## Step by step: setting the mean nearest-neighbour distance of GaInSe2 (P4/mmm) with the biaxial strain in the (001) plane

Here we search for the biaxial strain in the (001) plane that gives GaInSe2 (P4/mmm) a mean nearest-neighbour distance of 2.74 Å, to within 0.01 Å. The calculations are done with SCAN, using VASP 6.6.1. To answer this, we work with a short list of settings: 0, +1.5, +3 and +4.5 %. No other settings can be used for the runs.

Our first calculation is at 0 %, and the result is 2.84 Å.

A value that is too high at an extreme setting narrows the search a good deal: only the settings on one side are left. Following this, we move on to +1.5 %. The calculation gives 2.79 Å.

If we draw a straight line through the last two results, it meets the target at roughly +3.0 %. We take the closest available setting, +3 %, and get 2.77 Å.

A linear estimate from the last two runs puts the target at about +5.2 %. The nearest setting we can use is +4.5 %, which gives 2.74 Å.

We have reached 2.74 Å within the tolerance, and the search ends here.